Target volume per atom for SnPbO3 (cubic perovskite), varying the pressure

For SnPbO3 (cubic perovskite), the pressure is varied until the volume per atom is 13.42 Å³ within 0.04 Å³. Each run is a PBE calculation in GPAW 26.7.0. We can run at 0, 3, 6 and 9 GPa, nothing in between.

Run one is at 9 GPa and gives 13.21 Å³.

Current result too low, and pressure lowers the volume per atom, so the search moves to 3 GPa. Result: 13.67 Å³.

Drawing a straight line through the last two results puts the target near 6.3 GPa. Next run at 6 GPa, the nearest available, gives 13.43 Å³.

Close enough to 13.42 Å³, and the search stops here.